### Target minimum direct gap of SnS (Cmcm) and the corresponding strain along [001] under uniaxial stress

The question is at which strain along [001] under uniaxial stress the minimum direct gap of SnS (Cmcm) comes to 1.048 eV, within 0.005 eV. It was answered by calculations with HSE06@PBE using GPAW. Relaxation of the crystal structures had been carried out with rev-vdW-DF2 before these calculations. Runs are restricted to the settings -1.2, 0, +1.2 and +2.4 %.

At 0 %, the first calculation yielded 1.013 eV. As the value was too low and the direction of change was not yet known, a second run was made at -1.2 %. It gave 0.990 eV. As the value moved away from the target, the next run was placed at +1.2 %, on the other side. It gave 1.049 eV. The search was concluded at +1.2 %, where 1.049 eV meets the target, after three runs.